The question was at which biaxial strain in the (100) plane the density of Si5SnC6 (C2) would come to 3.964 g/cm³, with a tolerance of 0.009 g/cm³. Calculations with SevenNet-0 in SevenNet were used to answer it. Calculations were possible only at 0, +0.8, +1.6 and +2.4 %, so the search was restricted to these settings.

The search began with a run at 0 % and a result of 4.027 g/cm³. The value at that point was too high. Since stretching a crystal usually lowers its density, the next run used +0.8 %, which gave 3.982 g/cm³. The result improved but still missed the target, so the search moved further, to +2.4 %, giving 3.891 g/cm³. Since the target fell between the values at +0.8 % and +2.4 %, we chose +1.6 %, which lies between them, and obtained 3.936 g/cm³. We found no available setting that gave 3.964 g/cm³ within the tolerance. The target fell between the results of the adjacent settings +0.8 % and +1.6 %, with +0.8 % the closer at 3.982 g/cm³. A linear estimate put the crossing near +1.11 %.